The question here is at which strain along [0001] under uniaxial stress the minimum direct gap of ZnS (R3m) reaches 1.836 eV, within 0.006 eV. We answer it with LDA calculations in CP2K. Before these calculations, all structures were relaxed with PBEsol. Runs can only be done at the following settings: -1, 0, +1 and +2 %.

Our first run is at 0 %, with a result of 1.950 eV. That is too high, and from one run we cannot tell which way to go, so the second run is at +1 %. It gives 1.898 eV.

From a straight line through the last two points, the target should be at roughly +2.2 %. At +2 %, the nearest setting, we get 1.839 eV. This is close enough to 1.836 eV: +2 % gives 1.839 eV. That makes three runs altogether.